# Dependence of the Fermi velocity of LiNbSO (Pmm2) on strain along [100] under uniaxial stress

The search determines the strain along [100] under uniaxial stress at which the Fermi velocity of LiNbSO (Pmm2) reaches 2.821 ×10⁵ m/s to within 0.010 ×10⁵ m/s, using PBE calculations in Quantum ESPRESSO. The computed data cover only the settings -2.4, -1.6, -0.8 and 0 %.

Initially, at 0 %, the value is 2.888 ×10⁵ m/s. Since the result at the extreme setting was already too high, the search continues on the one remaining side with −1.6 %, which gives 2.786 ×10⁵ m/s.

By a straight line through the two latest runs, the target lies at about −1.05 %, so −0.8 % is next, giving 2.843 ×10⁵ m/s. No available setting reaches the target of 2.821 ×10⁵ m/s. The neighbouring settings −1.6 % and −0.8 % give results on either side of it, but neither lies within the tolerance. The closest is −0.8 %, with 2.843 ×10⁵ m/s, and a straight line between the two results reaches the target at about −1.11 %.